The task is to find which of 8 crystals of space group Pmm2 reaches a band gap of 3.9 eV ±0.1 eV. Candidates are run one by one with r2SCANh in VASP. The structures were relaxed with PBEsol beforehand. The table gives the mean atomic mass, known beforehand for all candidates.

```
candidate   mean atomic mass (u)
LiScTeS                       53
Al4As3P                       45
ScAgTeS                       78
ScAuTeS                      100
SrMgHfPbO6                    59
SrMgHfTiO6                    43
ScCuTeS                       67
KLaHfTiO6                     50
```

For crystals of space group Pmm2, previous calculations show mean atomic mass and band gap mostly moving in opposite directions: a higher mean atomic mass, a smaller band gap. The choice follows from that.

First up: KLaHfTiO6, giving 3.5 eV. Fell short. Next, Al4As3P, whose mean atomic mass is lower at 45 u, gives 2.1 eV. The result of Al4As3P moved away from the target, so the mean atomic mass is only part of the picture. As the value fell short of the target, SrMgHfTiO6, whose mean atomic mass is lower at 43 u, was calculated next and gave 4.0 eV. That is the one, so no further candidates need to be checked.